The task is to find, among 15 crystals of four elements, a crystal with an elastic constant C44 of 52.6 GPa, within 7.0 GPa. The elastic constant C44 is computed for one candidate after another, using PET-MAD-S 1.6 in UPET 0.3.1. For each candidate, the volume per atom is known from earlier work. We list them here.

| candidate | volume per atom (Å³) |
|---|---|
| Ti3Al2RuN2 (P3m1) | 13.0 |
| HfTa2MoC4 (R3m) | 11.2 |
| BaNa4S2Cl2 (P4/mmm) | 29.8 |
| InBAsP (P-4m2) | 18.9 |
| TiNb2MoN4 (P-6m2) | 10.4 |
| HfMoCN (P3m1) | 10.8 |
| Sr2Ag2SbAs (P-6m2) | 26.8 |
| BaPd2TeC (P4mm) | 21.4 |
| BaMoGeO6 (P312) | 14.5 |
| Ta4AlTe4Se4 (F-43m) | 25.7 |
| AlB2AsP2 (P3m1) | 15.1 |
| Al2GaSbP2 (P3m1) | 23.1 |
| HfTi3P3C (R3m) | 14.6 |
| Ta2Nb2WC5 (R-3m) | 11.0 |
| GaB4As2N3 (R3m) | 10.2 |

Earlier results give us a guide for crystals of four elements. In them, the volume per atom and the elastic constant C44 mostly move in opposite directions. So a larger volume per atom points to a lower elastic constant C44. We start with Ti3Al2RuN2. The calculation gives 120.2 GPa. This is too high. So we choose a crystal with a larger volume per atom: InBAsP, with 18.9 Å³. It gives 56.8 GPa. We are done. The answer is InBAsP, with 56.8 GPa. In total we made two runs.